## How I found the biaxial strain in the (010) plane for a chosen volume per atom in Zn6Te5S (Cm)

To find the biaxial strain in the (010) plane that brings the volume per atom of Zn6Te5S (Cm) to 26.94 Å³ (within 0.06 Å³), I ran a series of Stillinger-Weber calculations in LAMMPS. My runs are limited to -1, 0, +1 and +2 %, with nothing in between.

I started at 0 % and got 26.82 Å³. At this point the value is too low. Since stretching a crystal usually gives it more volume, I moved to +1 %, which gave 27.11 Å³. Between the neighbouring settings 0 % and +1 %, the result crosses 26.94 Å³, yet both miss the tolerance. The best I have is 0 %, at 26.82 Å³. If you draw a straight line between the two, it reaches 26.94 Å³ at about +0.4 %.